The question here is which biaxial strain in the (001) plane brings the volume per atom of CsCaF3 (cubic perovskite) to 19.55 Å³ within 0.04 Å³, and we address it with PBE in GPAW. Runs were possible at 0, +1, +2 and +3 % and at no other settings, which limits the question to these points.

The search opens with a run at 0 %, which gives 19.24 Å³. The value so far was too low. Because stretching a crystal usually gives it more volume, the next run used +1 %, which gave 19.53 Å³. The value is therefore acceptable, and the search concludes after two runs in total.